The aim here is to find the pressure at which the density of Sc2Ge2Te3S2 (Cm) equals 5.175 g/cm³ to within 0.030 g/cm³. The calculations use PET-OMAD-S as implemented in UPET. Calculations are available only at 0, 1.5, 3 and 6 GPa.

The initial run is made at 0 GPa and gives 5.040 g/cm³. So far the value is too low. It is known that pressure raises the density. The next run accordingly used 3 GPa and obtained 5.330 g/cm³.

A straight line through the last two runs reaches the target at about 1.4 GPa. The nearest available setting is 1.5 GPa, which gives 5.192 g/cm³. This satisfies the tolerance around the target 5.175 g/cm³, and the search concludes after three runs.